# Zr2Hf2C3N (R3m): the strain along [0001] under uniaxial stress for a given volume per atom

The task is to find the strain along [0001] under uniaxial stress at which Zr2Hf2C3N (R3m) has a volume per atom of 12.42 Å³, within 0.01 Å³. The calculations use PBEsol in VASP 6.6.1. Results can be obtained at 0, +1, +2 and +3 % only.

The first run, at 0 %, gives 12.28 Å³. So far the value is too low. It is known that stretching a crystal usually gives it more volume. This points to +2 % as the next setting. The result is 12.42 Å³. The result is close enough to the target. No further runs are needed.